We look among 11 crystals that contain indium for one with a formation energy of −0.25 eV/atom, within 0.02 eV/atom. The formation energy is calculated for one candidate at a time, with PET-OMAD-S in UPET.

The table lists the mean atomic mass of each candidate, which is already known.

```
candidate           mean atomic mass (u)
In4SbAs2P (Cm)                     95.23
Li2InIr (F-43m)                    80.23
Ga3InSb2As2 (Pm)                   89.67
Sc4AlInN6 (C2/m)                   33.81
AlGa2In2P5 (I-4m2)                 55.09
GaIn3SbAs3 (Pmm2)                  95.09
Sc2InBN4 (R-3m)                    33.95
Li4In2CdPd (R3m)                   59.53
AlGa4In3N8 (Pm)                    47.65
AlIn3P4 (R3m)                      61.92
GaInSb2N4 (P3m1)                   60.51
```

This trend holds for crystals that contain indium in earlier results: a higher mean atomic mass mostly means a higher formation energy. It guides the next choice.

The search begins with Ga3InSb2As2, which gives −0.17 eV/atom. This is too high, so a crystal with a lower mean atomic mass is next: AlIn3P4, with 61.92 u. It gives −0.28 eV/atom. Below the target, the search moves to a higher mean atomic mass and takes Li2InIr (80.23 u). This gives −0.25 eV/atom. This crystal is the one sought, and the search stops.